Calculations with PBEsol in the unnamed plane-wave code are used to locate the share of N replaced by O at which HfTi3N4 (C2/m) has a lattice parameter c of 5.269 Å, within 0.002 Å. Calculations are available only at 0, 6.25, 12.5 and 25 %.

The search starts at 6.25 %, where the result is 5.279 Å. The value exceeds the target, but one run alone does not reveal the direction to go. A second run at 0 % gives 5.270 Å. This satisfies the tolerance around the target 5.269 Å, and the search concludes after two runs.